**Finding the strain along [111] under uniaxial stress at which SrTiO3 (cubic perovskite) reaches a wanted density**

The task is to find the strain along [111] under uniaxial stress that brings the density of SrTiO3 (cubic perovskite) to 5.082 g/cm³ within 0.005 g/cm³. I use rigid-ion Morse in LAMMPS for each run. Only the following settings can be computed: -1.2, 0, +1.2 and +2.4 %.

The first run, at 0 %, gives 5.048 g/cm³. The result is too low. I know that stretching a crystal usually lowers its density, so the next setting is -1.2 %. It gives 5.084 g/cm³. I am now within the tolerance of the target and stop after two runs.